## A search for a wanted change in volume per atom among magnesium-doped crystals that contain nitrogen

The task is to find, among 8 magnesium-doped crystals that contain nitrogen, a crystal with a change in volume per atom of 1.122 %. The tolerance is 0.090 %. The calculations use SevenNet-l3i5 in SevenNet, one candidate at a time. For each candidate, earlier calculations provide the distance to the site's neighbours. The table collects these values.

```
candidate	crystal structure	defect	mean distance to neighbours (Å)
YSc2N3	I4/mmm	Mg-doped, cell of 30 atoms	2.3784
GaAlN2	P3m1	Mg-doped, cell of 32 atoms	2.0503
AlN	rock salt	Mg-doped, cell of 54 atoms	2.0972
GaN	Cmc2_1	Mg-doped, +1.2% biaxial strain in the (11-20) plane, cell of 32 atoms	2.0606
ScTiN2	Pmmn	Mg-doped, cell of 32 atoms	2.2051
Ga3AlN4	Pmc2_1	Mg-doped, cell of 32 atoms	2.0540
InN	wurtzite	Mg-doped, cell of 36 atoms	2.1326
LiZnN	half-Heusler	Mg-doped, cell of 48 atoms	2.1392
```

For magnesium-doped crystals that contain nitrogen, earlier results link distance to the site's neighbours and change in volume per atom. When the distance to the site's neighbours is larger, the change in volume per atom is mostly smaller. This guides the search.

The search begins with Mg-doped InN, which gives -1.030 %. Since the result is too low, the next candidate has a smaller distance to the site's neighbours. It is Mg-doped Ga3AlN4, whose distance to the site's neighbours is 2.0540 Å. The calculation gives 1.798 %. A linear estimate from the last two results points to a distance to the site's neighbours of about 2.0728 Å. The closest remaining candidate is Mg-doped GaN, with 2.0606 Å. Its result is 0.800 %. The guiding rule and the results so far point to a distance to the site's neighbours between 2.0540 Å and 2.0606 Å. Among the untried candidates, none falls in this interval. The search therefore ends here. Of all the results, Mg-doped GaN's value of 0.800 % came closest.